## Which of the crystals of space group R-3m that contain germanium has the wanted longitudinal speed of sound

Which of 13 crystals of space group R-3m that contain germanium has a longitudinal speed of sound of 5.1 km/s, within 0.2 km/s? We calculate the longitudinal speed of sound one candidate at a time with MACE-MPA-0 in MACE. Earlier calculations give the volume per atom of each candidate. They are listed below.

\begin{tabular}{lr}
\hline
candidate & volume per atom (Å³) \\
\hline
CoNiSi2Ge2 & 14.32 \\
Ge2SeS & 21.44 \\
Ge3Sn3P8 & 22.01 \\
CaGe2 & 24.05 \\
Ge4SnSe5 & 23.58 \\
SiGe5N8 & 9.89 \\
Ge3Sn3N8 & 11.82 \\
CoNiGe4 & 15.53 \\
BaGeO3 & 13.68 \\
GeB4 & 9.57 \\
Ge3Sn3As8 & 25.38 \\
SrGe2PbO6 & 11.74 \\
TiTaGe2 & 17.30 \\
\hline
\end{tabular}

In crystals of space group R-3m that contain germanium, a lower longitudinal speed of sound mostly goes with a larger volume per atom, according to earlier results. This guides the search. First candidate: Ge4SnSe5, with 4.2 km/s. This is too low, so we pick a crystal with a smaller volume per atom: Ge3Sn3P8, at 22.01 Å³. It gives 4.5 km/s. A straight line through the last two results puts the target at a volume per atom of about 18.87 Å³. Of the remaining crystals, TiTaGe2 comes nearest (17.30 Å³). It gives 5.0 km/s. This crystal is the one we were looking for.